### Hunting for a particular net spin moment per atom among films that contain manganese

The task is to find, among 9 films that contain manganese, one with a net spin moment per atom of 1.1 μB, give or take 0.1 μB. Candidates are calculated one by one with PBEsol in the unnamed plane-wave code. Earlier calculations already give the density of states near the Fermi level of each candidate, as the table below shows.

```
candidate            crystal structure                     film  DOS within 0.2 eV of the Fermi level (states/eV per atom)
Ba2TiMnTeSe5(10-10)                  –  12 Å, Te at the surface                                                      0.355
MnFe2Ni3B6(010)                      –   9 Å, Mn at the surface                                                      0.445
Mn5Al3Co10Si2(110)                   –  10 Å, Si at the surface                                                      0.686
MnFeCo(010)                          –   8 Å, Mn at the surface                                                      1.342
MnAl2Co(110)                    P4/mmm                    7.9 Å                                                      0.814
Mn5Fe3Ru2B10(100)                    –   7 Å, Ru at the surface                                                      0.467
MnInCu4(10-10)                  P6_3mc                    8.4 Å                                                      0.435
HfMnGe(10-10)                    P-62m                   11.3 Å                                                      0.867
MnCoRhSi(110)                        –   8 Å, Rh at the surface                                                      0.547
```

The choice is guided by what earlier results show for films that contain manganese: those with a higher density of states near the Fermi level mostly also have a larger net spin moment per atom.

Beginning with MnInCu4(10-10), we obtain a net spin moment per atom of 0.7 μB. Too low, so we turn to a higher density of states near the Fermi level, choosing Mn5Al3Co10Si2(110) (0.686 states/eV per atom), which gives 1.1 μB. That settles it: this is the crystal that meets the target of 1.1 μB.